In this search, the setting that changes is the share of P replaced by As, and the goal is a formation energy of −0.11 eV/atom for Cd2SiGeP4 (I-4), within 0.01 eV/atom. All runs use PBEsol in CP2K. The calculations can only be carried out at a fixed set of settings, namely 0, 25, 50, 75 and 100 %.

At 25 %, the starting point, the result is −0.14 eV/atom.

This falls short of the target. One result alone cannot tell us the direction to go, so we try 0 % next and get −0.17 eV/atom.

A linear estimate from the last two runs puts the target near 50 %. The nearest setting we can use is 50 %, and it yields −0.11 eV/atom.

With this, the target of −0.11 eV/atom is met within the tolerance, and no further runs are needed.